So, for YIr2Si2 (P4/nmm): which strain along [001] under uniaxial stress brings its mean nearest-neighbour distance to 2.5224 Å, to within 0.0020 Å? We'll work it out with r2SCAN, using VASP. The runs are limited to -2.4, -1.2, 0, +1.2 and +2.4 %, with nothing in between.

First try: 0 %, which gives 2.5387 Å. We know that stretching a crystal usually moves its atoms apart. With the current value too high, the sensible next step is -1.2 %, and that gives 2.5312 Å. The linear estimate from the last two runs puts the target at about -2.6 %. At -2.4 %, the nearest option, we get 2.5225 Å. That's within the tolerance of the target, so we can stop here.